In this section I look among 13 crystals of three elements for one whose band gap is 0.9 eV, to within 0.1 eV. Each candidate was calculated in turn with revPBE+D3, using GPAW. The geometries come from an earlier relaxation with PBEsol. For each candidate the mean atomic mass is already known. It is listed in the following table.

| candidate | structure | mean atomic mass (u) |
|---|---|---|
| GaTlTe2 | R-3m | 132.33 |
| Al5InP6 | P3m1 | 36.30 |
| Ga5BAs6 | Pmm2 | 67.41 |
| GaAgTe2 | R-3m | 108.20 |
| Al4Sb3P | Pmm2 | 63.02 |
| Si2SnO6 | C2 | 30.10 |
| Ga2AsP | Pmn2_1 | 61.34 |
| GaInTe2 | R-3m | 109.94 |
| Al2GaSb3 | Imm2 | 81.49 |
| GaHgTe2 | R-3m | 131.38 |
| Ga5SbAs6 | Pmm2 | 76.66 |
| LaAlO3 | cubic perovskite | 42.78 |
| Al5InSb6 | P3m1 | 81.69 |

In earlier results for crystals of three elements, the mean atomic mass and the band gap have mostly moved in opposite directions, a higher mean atomic mass going with a smaller band gap. I follow this trend in picking the next candidate. For GaHgTe2, the first candidate, I obtain 0.0 eV. Too low. The next choice is therefore GaInTe2, with a lower mean atomic mass of 109.94 u. Its result is 0.0 eV. This is too low, so I turned to a crystal with a lower mean atomic mass: Al5InSb6, whose mean atomic mass is 81.69 u. It gives 1.0 eV. I stop here, since this crystal meets the target of 0.9 eV.